**Search over biaxial strain in the (001) plane for a chosen volume per atom of Y2SiGeO7 (Cm)**

Runs with MACE-MPA-0 in MACE 0.3.16 are used to find the biaxial strain in the (001) plane at which Y2SiGeO7 (Cm) reaches a volume per atom of 13.86 Å³. A deviation of up to 0.02 Å³ is accepted. Calculations are available only at -1, 0, +1 and +2 %.

The starting point is +2 %. There the value is 14.20 Å³. A result that is too high calls for a change of setting. The change is chosen because stretching a crystal usually gives it more volume. +1 % is taken next. It yields 14.09 Å³. A straight line through the last two runs reaches the target at about −1.1 %. The nearest available setting is −1 %. It gives 13.85 Å³. The tolerance is met. The search took three runs in total.